Which of the crystals that contain zirconium has the wanted formation energy

Goal: a formation energy of −2.930 eV/atom, within 0.100 eV/atom. Candidates: 14 crystals that contain zirconium. Method: PBE in Quantum ESPRESSO, one candidate per run. The mean nearest-neighbour distance of every candidate is known from earlier calculations. Here they are.

| candidate | structure | mean nearest-neighbour distance (Å) |
|---|---|---|
| ZrS | WC type | 2.64 |
| Zr3HfC4 | Cmmm | 2.34 |
| SrZrAl2O6 | P4/mmm | 2.00 |
| Zr3O | P6_322 | 2.28 |
| ZrHf3N4 | Imm2 | 2.27 |
| ZrHgN2 | R-3m | 2.32 |
| Zr3Hf3WN7 | I4mm | 2.24 |
| ZrN | WC type | 2.33 |
| Sr2ZrTiO6 | P4mm | 2.11 |
| ZrSi2 | Cmcm | 2.58 |
| SrCaZrFeO6 | F-43m | 2.08 |
| CsRbZrCl6 | F-43m | 2.77 |
| Na3ZrF8 | Cmcm | 2.10 |
| ZrSi3Ge4 | P3m1 | 2.45 |

The rule for crystals that contain zirconium is simple. A larger mean nearest-neighbour distance mostly comes with a higher formation energy. So mean nearest-neighbour distance guides the search. Zr3O is calculated first. Its formation energy is −1.394 eV/atom. Above the target. The next candidate, SrZrAl2O6, has a smaller mean nearest-neighbour distance of 2.00 Å. It gives −2.894 eV/atom. This crystal fits. The search stops here.